### Locating a prescribed effective electron mass within crystals of space group P4/mmm

Which of 9 crystals of space group P4/mmm has an effective electron mass of 0.621 mₑ, within 0.010 mₑ? The effective electron mass is calculated with PBE in the unnamed code, one candidate at a time. Known values of the band gap, from previous calculations, for all candidates:

\begin{tabular}{lr}
\hline
candidate & band gap (eV) \\
\hline
TaInGe2O6 & 0.767 \\
MgMnF4 & 2.595 \\
NaCa2Ta3O10 & 2.291 \\
La2YSc3O9 & 2.645 \\
Ca2ZrTiO6 & 2.406 \\
NaMg2Ta3O10 & 1.517 \\
BaHf2PbO6 & 3.405 \\
LiZr2BiO6 & 1.850 \\
NaSr2Ta3O10 & 2.189 \\
\hline
\end{tabular}

For crystals of space group P4/mmm, earlier results link a larger band gap to a larger effective electron mass in most cases. Candidates are chosen with this in mind.

First, NaSr2Ta3O10 is calculated. Result: 0.424 mₑ.

The result falls short of the target. Next comes La2YSc3O9, whose band gap is larger at 2.645 eV. Result: 0.789 mₑ.

Fitting a straight line to the last two points places the target near a band gap of 2.435 eV. Ca2ZrTiO6, with 2.406 eV, is nearest among those left and yields 0.621 mₑ.

The search ends with this crystal.